We want to find the biaxial strain in the (001) plane that brings the mean nearest-neighbour distance of Ca2Cu6P5 (I4/mmm) to 2.406 Å, with a tolerance of 0.001 Å, using PBEsol calculations in VASP. In this exercise the calculations can be carried out only at the settings -2.4, -1.6, -0.8 and 0 %, so the answer must be chosen from among these values.

A first calculation at 0 % yields 2.416 Å. At this stage the value is too high. It is known that stretching a crystal usually moves its atoms apart, and so the setting -0.8 % should bring the value closer to the target. The run gives 2.411 Å. A linear estimate from the last two points puts the target at roughly -1.60 %, so the next run is at -1.6 %, the nearest setting we can use. It yields 2.406 Å. The run at -1.6 % gives 2.406 Å, which is close enough to 2.406 Å, so the search ends after three runs.